A search of crystals that contain magnesium for a given shear modulus

Problem: find one of 12 crystals that contain magnesium with a shear modulus of 136 GPa, allowing 1 GPa. Calculations use PET-MAD-S 1.6 in UPET, one candidate at a time. The table lists the mean nearest-neighbour distance of every candidate, taken from earlier calculations.

```
candidate     structure  mean nearest-neighbour distance (Å)
MgZnTeSe           Pmm2                                 2.56
Mg3Hg3Te4Se2       P3m1                                 2.73
MgZn3Hg2Se6          Cc                                 2.50
CsMg4AsN2        P4/mmm                                 2.40
Li4MgHg2Ge          R3m                                 2.77
La4MgZn3          Im-3m                                 3.29
MgGa2As2           R-3m                                 2.54
MgZr2Ti          P4/mmm                                 3.05
MgBe7C4           P-43m                                 1.92
MgZnSe2          Pmc2_1                                 2.49
MgCu3SeS3            Pm                                 2.28
K3Mg2CdF9         P-3m1                                 2.17
```

Among crystals that contain magnesium, a larger mean nearest-neighbour distance mostly goes with a lower shear modulus, according to earlier results. The search uses this rule.

The first run concerns K3Mg2CdF9 and gives 38 GPa.

This is too low, so a crystal with a smaller mean nearest-neighbour distance is tried next: MgBe7C4, whose mean nearest-neighbour distance is 1.92 Å. It gives 136 GPa.

The result meets the target of 136 GPa, so this is the crystal that was looked for.